We run UPET 0.3.1 with PET-OMat-S on CoCuAu (P3m1) and change the pressure until the volume per atom lands on 13.722 Å³, within 0.040 Å³. Here the calculations cover 0, 2.5, 5, 7.5 and 10 GPa and no other settings.

We start at 0 GPa and get 13.929 Å³. Right now we are too high. Here the physics helps: pressure lowers the volume per atom. That points us to 2.5 GPa, which gives 13.701 Å³. Close enough: the result sits within the tolerance, so the search ends here. Reading between the runs, we'd reach exactly 13.722 Å³ at about 2.27 GPa.